# Search for the biaxial strain in the (001) plane at which Zr5HfTi4Si6 (Amm2) reaches a target volume per atom

For Zr5HfTi4Si6 (Amm2), the biaxial strain in the (001) plane is varied until the volume per atom is 17.50 Å³ within 0.04 Å³. All runs use PBE in VASP 6.6.1. Runs are possible only at the following settings: 0, +1, +2 and +3 %.

A first run at +3 % yields 18.28 Å³. The value so far is too high. Since stretching a crystal usually gives it more volume, the next run uses +1 %, which gives 17.75 Å³. Taking the last two runs as a straight line, the target falls at about +0.1 %. The closest setting available, 0 %, yields 17.50 Å³. This is within the tolerance. The search is complete after three runs.